### Defect formation energy across copper vacancies in crystals that contain sulfur: looking for a match to the target

Which of 10 copper vacancies in crystals that contain sulfur has a defect formation energy of 0.491 eV, within 0.020 eV? The defect formation energy was calculated with r2SCAN in VASP, one candidate at a time.

Earlier calculations give the following values of maximum shift of a host atom for the candidates.

```
candidate  crystal structure                                      defect  max. shift of a host atom (Å)
CsCu4S3               P4/mmm                Cu vacancy, cell of 31 atoms                          0.158
NaCu4S4                P-3m1  Cu vacancy (4-fold site), cell of 35 atoms                          0.065
CrCuS2                   R3m                Cu vacancy, cell of 27 atoms                          0.107
Cu2ZnSnS4                I-4  Cu vacancy (site 2 of 2), cell of 31 atoms                          0.076
CuS2                    Pa-3                Cu vacancy, cell of 23 atoms                          0.102
Cu3SbS4                I-42m  Cu vacancy (site 1 of 2), cell of 31 atoms                          0.074
CuBS2                  I-42d                Cu vacancy, cell of 31 atoms                          0.088
Cu3TeS3Cl                R3m                Cu vacancy, cell of 31 atoms                          0.122
GaCuS2                 I-42d                Cu vacancy, cell of 31 atoms                          0.075
CuAgS                   Cmcm                Cu vacancy, cell of 23 atoms                          0.292
```

Earlier data on copper vacancies in crystals that contain sulfur point the way here. Those with a larger maximum shift of a host atom mostly show a lower defect formation energy.

A first calculation for the Cu vacancy in CrCuS2 yields a defect formation energy of 0.360 eV. Too low, so we looked for a smaller maximum shift of a host atom. The choice is the Cu vacancy in Cu3SbS4, whose maximum shift of a host atom is 0.074 Å, and the result is 0.739 eV. The last two results, joined by a straight line, suggest a maximum shift of a host atom of about 0.096 Å. The nearest candidate still available is the Cu vacancy in CuS2 at 0.102 Å. It gives 0.487 eV. So this is the crystal we were after, and no further candidates need checking.